Target uniaxial stress of TaWMo2C4 (P-6m2): search over the strain along [1-100] under uniaxial stress

The strain along [1-100] under uniaxial stress is varied until the uniaxial stress of TaWMo2C4 (P-6m2) lies within 0.4 GPa of −1.8 GPa. The uniaxial stress is obtained with PBEsol in GPAW. Only the settings -3, -1.5, +1.5 and +3 % are available for calculation.

Starting at +3 %, the result is 4.1 GPa. The search has so far given a value that is too high. We used the fact that more stretching needs more tensile stress to choose the next setting. That setting is +1.5 %. The result is 1.8 GPa. A linear estimate gives about −0.8 %. The nearest setting that can be used is −1.5 %. It gives −2.0 GPa. This result matches the target of −1.8 GPa within the tolerance. The search ends here, after three runs.